The question was which of 9 crystals that contain barium had a volume per atom of 20.974 Å³, within 0.600 Å³. The volume per atom was calculated for one candidate at a time with PBEsol in VASP 6.6.1.

Below, the already known mean atomic mass is listed for every candidate.

\begin{tabular}{lr}
\hline
candidate & mean atomic mass (u) \\
\hline
BaPbCl6 (R-3m) & 69.65 \\
Ba4TiSn3S12 (I4mm) & 66.90 \\
BaSnO3 (Imma) & 60.81 \\
Ba2SnTe4 (I4/mmm) & 129.11 \\
Ba2MnZnO4 (P4/mmm) & 57.37 \\
Ba2Fe2Se2Cl2O (I4/mmm) & 70.13 \\
KBa2Nb3O9 (P-3m1) & 49.10 \\
BaSrBrN (R3m) & 79.72 \\
Ba2IrO4 (I4/mmm) & 75.84 \\
\hline
\end{tabular}

For crystals that contain barium, earlier results indicated that the volume per atom was mostly larger where the mean atomic mass was higher. This rule guided the search.

The search began with Ba2SnTe4, which gave 39.015 Å³.

Since the value exceeded the target, the next candidate was BaSrBrN, with a lower mean atomic mass of 79.72 u. Its result was 26.184 Å³.

From the last two results, a straight line gave a mean atomic mass of about 59.67 u for the target. BaSnO3, at 60.81 u, was the nearest remaining crystal and gave 14.043 Å³.

Drawing a straight line through the previous two results pointed to a mean atomic mass of about 71.61 u. Among those left, Ba2Fe2Se2Cl2O (70.13 u) was closest. Its result was 21.205 Å³.

The search ended here, since this was the crystal that had been sought.